The task in this entry is to find, among 13 crystals that contain aluminium, one whose density is 4.96 g/cm³ within 0.20 g/cm³. Each candidate is calculated separately with PET-MAD-S 1.6 in UPET.

I list the candidates with their mean atomic mass, which is known in advance.

| candidate | structure | mean atomic mass (u) |
|---|---|---|
| Al6GaInAs2P6 | Cm | 42.6 |
| Al5GaN6 | Amm2 | 24.1 |
| AlGa3SbP3 | Pmm2 | 56.4 |
| AlCuPt2 | I-4m2 | 120.2 |
| LiAl2Rh | Heusler | 41.0 |
| Al2RhRu | P4/mmm | 64.5 |
| AlGa2In3Sb6 | Cm | 103.5 |
| Al8Sb3As2P3 | P3m1 | 51.5 |
| Al2In4As5P | P3m1 | 76.6 |
| Mg2AlPd | F-43m | 45.5 |
| Al4In4SbAs3P4 | R3m | 64.9 |
| Sc3Al2InN6 | P3m1 | 32.3 |
| Al2Ga2Bi2SbP | C2 | 95.5 |

In earlier results for crystals that contain aluminium, crystals with a higher mean atomic mass mostly had a higher density. I rely on this when picking the next candidate. A first calculation, for Al8Sb3As2P3, gives a density of 3.52 g/cm³. The value falls short of the target. Next comes Al4In4SbAs3P4, with a higher mean atomic mass of 64.9 u, and it gives 4.30 g/cm³. A straight line through the last two results puts the target at a mean atomic mass of about 76.2 u. Of the candidates left, Al2In4As5P comes nearest with 76.6 u, and it gives 4.88 g/cm³. The search is complete after three runs, since this is the crystal sought.